The aim was to find which of 11 crystals of space group P4mm that contain copper had a mean nearest-neighbour distance of 2.495 Å, within 0.007 Å. The mean nearest-neighbour distance was calculated for one candidate at a time with PET-OMat-S in UPET 0.3.1. The mean atomic mass of each candidate was already known and is listed below.

```
candidate    mean atomic mass (u)
TiCuPtW                       123
CoNiCuPt                       94
CuPtIrRu                      138
MnCrInCu                       71
Al3Ni2Cu3                      49
Ti2Cu5AgMo2                    71
Cu2SnAsP                       70
Mn2Ni3Cu3                      60
Cd3CoCu3Ag                     87
TiCoNiCu                       57
La2Al6CuAu                     70
```

Among crystals of space group P4mm that contain copper, a higher mean atomic mass had mostly gone with a larger mean nearest-neighbour distance in earlier results. The search used this as a guide, within crystals of space group P4mm that contain copper only. The search began with MnCrInCu, which gave 2.680 Å. Too high. A lower mean atomic mass was sought, and Al3Ni2Cu3, at 49 u, gave 2.489 Å. The match was found here, after two runs.